Goal: an in-plane stress of 1.35 GPa (within 0.30 GPa) for AlGa3P4 (P-43m), to be reached by adjusting the biaxial strain in the (001) plane. All runs used PET-MAD-S 1.6 in UPET. Runs were possible only at -2.4, -1.2, +1.2 and +2.4 %.

Started at -2.4 %. Result: -3.32 GPa. Since the value was too low and more stretching needs more tensile stress, the setting was moved to +1.2 %. That run gave 1.44 GPa. That met the target within the tolerance. The search was closed after two runs.